### Number of layers required for a given minimum direct gap of PbI2 (P6_3mc)

Calculations with PBE+D3(BJ), carried out in VASP, are used to find the number of layers that brings the minimum direct gap of PbI2 (P6_3mc) to 2.328 eV, within 0.020 eV. Calculations are available only at the following settings: 1, 2, 3 and 4 layers.

A first calculation at 4 layers returns 2.279 eV. Too low a value at the very first setting, which lies at one end of the range, leaves settings on one side only. Of these, 2 layers is tried next and gives 2.482 eV. With the target bracketed by 2 layers and 4 layers, a run at 3 layers follows and yields 2.341 eV. Here the result is close enough to 2.328 eV to fall within the tolerance, which ends the search.